We search 9 films that contain aluminium for a surface energy of 1.47 J/m², within 0.03 J/m². One candidate is calculated at a time, with EAM in LAMMPS 22 Jul 2025.

The table lists the mean nearest-neighbour distance of each candidate from earlier calculations.

```
candidate,crystal structure,film,mean nearest-neighbour distance (Å)
Al5Ni(100),Cmmm,7.8 Å,2.60
Al5Ag(100),C2/m,14.1 Å,2.83
AlCoCu(11-20),P3m1,5.3 Å,2.50
AlNi(10-11),P6/mmm,7.6 Å,2.44
Al5Ag2(11-20),R-3m,7.2 Å,2.78
Al5Cu(001),P2/m,13.3 Å,2.64
Al5NiAg2(110),Pmm2,9.3 Å,2.73
AlFe3(110),Fm-3m,8.1 Å,2.51
Al4Ni3(001),C2/m,9.0 Å,2.39
```

In earlier results for films that contain aluminium, the mean nearest-neighbour distance and the surface energy mostly move in opposite directions. A larger mean nearest-neighbour distance points to a lower surface energy. This guides the search.

Candidate 1 is AlNi(10-11), with a result of 1.63 J/m². Too high. We pick a candidate with a larger mean nearest-neighbour distance, AlCoCu(11-20) (2.50 Å). The result is 1.63 J/m². Above the target, so we move to a larger mean nearest-neighbour distance. Al5Cu(001) has 2.64 Å and gives 0.92 J/m². A straight line through the last two results points to a mean nearest-neighbour distance of about 2.53 Å. So AlFe3(110), with 2.51 Å, is next. This gives 1.47 J/m². This is the one that was looked for. The search stops after four runs.